For HgSnCO (R3m), we look for the shear strain between [1-100] and [0001] that gives a minimum optical phonon frequency of 30.99 cm⁻¹ within 0.80 cm⁻¹. Each run is a calculation with PBE in the unnamed plane-wave code. Only the settings 0, +1.8, +3.6 and +5.4 % can be used in the calculations.

Starting at +3.6 %, the value comes out as 25.79 cm⁻¹. Too low so far. To find out which way the value moves, we try +1.8 % and obtain 30.63 cm⁻¹. Since this is within the tolerance, the search is complete.